The aim is to determine at which biaxial strain in the (001) plane the band gap of ZrSiGe2O8 (Cmmm) reaches 3.998 eV, within 0.009 eV. This is addressed with calculations at the HSE06@PBE level in GPAW. The geometries were not optimized with the present method. They had been relaxed with PBEsol in advance. Calculations are available only at -1.6, -0.8, 0, +0.8 and +1.6 %.

A first calculation at 0 % yields 4.043 eV. The value is higher than the target. To establish which way to proceed, a second calculation is performed at -1.6 %, which yields 4.135 eV. A straight line through the last two runs reaches the target at about +0.78 %. The nearest available setting lies at +0.8 %, where the result is 4.000 eV. The value is thus close enough to the target of 3.998 eV, and the search concludes.